The question here is at which share of S replaced by Se the volume per atom of Zn2CdHgS4 (Pm) reaches 22.05 Å³, within 0.20 Å³. I answered it with PBEsol calculations in the unnamed code. The set of possible settings is 0, 25, 50, 75 and 100 %, and no others can be run.

I started at 100 %. This gives 25.29 Å³. A value above the target at the end of the range leaves only one direction open. The run with 75 % comes next and gives 24.41 Å³. A straight line through the last two runs reaches the target at about 8 %. The nearest available setting is 0 %. It gives 21.98 Å³. The result matches 22.05 Å³ within the tolerance. So the search stops after three runs.